### Finding the share of Se replaced by S that gives TiPtTeSe3 (single layer) the wanted formation energy

The aim is to locate the share of Se replaced by S for which TiPtTeSe3 (single layer) has a formation energy of -0.750 eV/atom, accurate to 0.005 eV/atom, and unnamed-code calculations at the PBEsol level serve this purpose. Calculations are available only at 0, 33.3, 66.7 and 100 %, so the answer has to be drawn from these settings.

Starting at 33.3 %, one obtains -0.692 eV/atom. This value is too high, and since a single run cannot show which direction to take, a second run is made at 100 %, giving -0.753 eV/atom. This value is within the tolerance of the target, so no further runs were needed, and the search was complete after two runs.